**Searching crystals of three elements for one with the wanted volume per atom**

I looked for one of 9 crystals of three elements with a volume per atom of 24.3 Å³ within 0.5 Å³, calculating the candidates one by one with PBEsol in Quantum ESPRESSO 7.5.

The mean atomic mass of each candidate, which was already available, is shown in the table that follows.

| candidate | structure | mean atomic mass (u) |
|---|---|---|
| TiTaGe2 | Pmmm | 93.5 |
| YNi2Si2 | I4/mmm | 52.5 |
| ZrSnSe4 | P-4m2 | 87.6 |
| ZrSiO4 | I4_1/amd | 30.6 |
| CdBiO3 | R3 | 73.9 |
| NiAu2Sn | Heusler | 142.8 |
| LiSrH3 | cubic perovskite | 19.5 |
| LaMnO3 | Pnma | 48.4 |
| Cd2TeS | P6_3mc | 96.1 |

Among crystals of three elements, a higher mean atomic mass usually goes with a larger volume per atom, at least in earlier results. That steered which candidates I picked. I started with YNi2Si2, which came out at 14.5 Å³. That is too low, so the next candidate had a higher mean atomic mass: Cd2TeS, at 96.1 u. It gave 29.4 Å³. A straight line through the last two results puts the target at a mean atomic mass of about 81.2 u. Of those left, ZrSnSe4 comes nearest with 87.6 u, and it gave 24.4 Å³. This crystal fits the target, so no further candidates needed checking.